The question addressed here is which of 12 sheets that contain tin has a minimum direct gap of 1.9 eV, within 0.1 eV. The minimum direct gap is calculated with rVV10 in the unnamed code, one candidate at a time.

The following table lists the mean nearest-neighbour distance of the candidates, taken from earlier calculations.

```
candidate,form,mean nearest-neighbour distance (Å)
SnBiSbS4,single layer,2.8137
SnS,single layer,2.6170
Sn2O3,2 layers,2.1125
Ge3SnI8,3 layers,3.0820
GeSnS2,2 layers,2.5276
SnSb2Te4,2 layers,3.1143
CdSnSeS,single layer,2.6361
SnO,2 layers,2.1634
Pt2Sn3S10,2 layers,2.5112
ZrSnS4,single layer,2.5893
GeSnF4,single layer,2.0077
SnPb5O6,2 layers,2.3011
```

Among sheets that contain tin, a larger mean nearest-neighbour distance has mostly gone with a smaller minimum direct gap in earlier results, and the search makes use of this.

For ZrSnS4, the first candidate, the calculated minimum direct gap is 0.7 eV.

With the value too low, Sn2O3 is chosen next for its smaller mean nearest-neighbour distance of 2.1125 Å. Its result is 1.9 eV.

Having reached the target after two runs, the search ends with this crystal.